**Determination of the pressure at which Ti (P6/mmm) attains a given density**

The density of Ti (P6/mmm) is to be brought to 5.033 g/cm³, with a tolerance of 0.020 g/cm³, by varying the pressure. All values are obtained from LDA calculations in GPAW. Calculations can be carried out at the following settings only: 0, 3, 6 and 12 GPa.

The search is begun at 6 GPa, where 5.243 g/cm³ is found.

The next setting is fixed by the observation that pressure raises the density. As the present value is too high, the run is made at 3 GPa. It gives 5.136 g/cm³.

A straight-line estimate from the last two runs gives approximately 0.1 GPa. The nearest possible setting, 0 GPa, is taken, and a value of 5.022 g/cm³ results.

The result agrees with the target within the tolerance, so the search is stopped after three runs.